This work finds, by PBEsol calculations with VASP 6.6.1, the biaxial strain in the (0001) plane for which the strain normal to the plane of GaAlN2 (P3m1) equals 0.34 % to within 0.05 %. The accessible settings are limited to -1, -0.5, +0.5 and +1 %.

Starting from -1 %, the result is 0.50 %.

The value so far is too high. Since a crystal that is stretched in a plane usually gets thinner across it, the next run uses +0.5 % and gives -0.26 %.

A straight line through the last two runs reaches the target near -0.68 %. The nearest available setting, -0.5 %, gives 0.25 %.

No setting meets the tolerance. The target of 0.34 % lies between the results for the neighbouring settings -1 % and -0.5 %, yet neither is close enough. The closest is -0.5 %, with 0.25 %. A straight line between the two results reaches the target at about -0.68 %.